## Which of the crystals of space group R3m has the wanted density

This search goes through 11 crystals of space group R3m for a density of 3.6 g/cm³, within 0.3 g/cm³. PBEsol calculations in VASP 6.6.1 treat one candidate at a time.

The table lists the known mean atomic mass for each candidate.

| candidate | mean atomic mass (u) |
|---|---|
| AlIn4As2P3 | 72.90 |
| Al4Sb3As | 68.52 |
| Ga7P3N4 | 45.50 |
| Co2Ni2WSi7 | 51.31 |
| TiTa2NbC4 | 68.84 |
| Cs3RbLi2In2Cl12 | 57.66 |
| HgO | 108.29 |
| TiBiO3 | 60.97 |
| Ti2AlNi2Sb | 60.31 |
| Al5Sb3P2 | 56.21 |
| BaSrHf2Au4Bi4 | 183.81 |

For crystals of space group R3m, earlier results link a higher mean atomic mass to a higher density in most cases, which helps pick the next candidate. The search starts with AlIn4As2P3, which gives 4.8 g/cm³. Since the value is too high, Al5Sb3P2 is tried next for its lower mean atomic mass of 56.21 u. It gives 3.7 g/cm³. A match. Search finished after two runs.